Using VASP with PBE, we search for the pressure at which the lattice parameter c of Si2Sn3C3 (Amm2) equals 13.269 Å within 0.030 Å. Calculations are possible at 0, 3, 6 and 9 GPa, but not at any setting in between.

The first calculation is made at 0 GPa and gives 13.949 Å. Our value is too high. It is known that pressure usually shortens the lattice parameters, so the search continues with 3 GPa. This gives 13.602 Å. From a straight line through the two most recent points, the target lies near 5.9 GPa. At 6 GPa, the nearest available setting, the result is 13.416 Å. A linear estimate from the last two runs puts the target at about 8.4 GPa. The nearest setting we can use is 9 GPa, giving 13.276 Å. This result is close enough to the target, so no further runs are needed.